For Si3Ge (R3m), we search for the pressure that gives a lattice parameter a of 3.9792 Å within 0.0010 Å, calculating each setting with GFN1-xTB in tblite 0.8.0. Keep in mind that calculations are available only at 0, 0.5, 1 and 1.5 GPa, so the answer has to be one of these settings.

We start at 0 GPa and obtain 3.9955 Å. So far the result is too high. Recall that pressure usually shortens the lattice parameters. Following that, we try 0.5 GPa next and obtain 3.9872 Å.

Drawing a straight line through the last two results, we expect the target at about 0.98 GPa. The nearest setting we can use is 1 GPa, and it gives 3.9797 Å. This is within the tolerance, so the search stops here.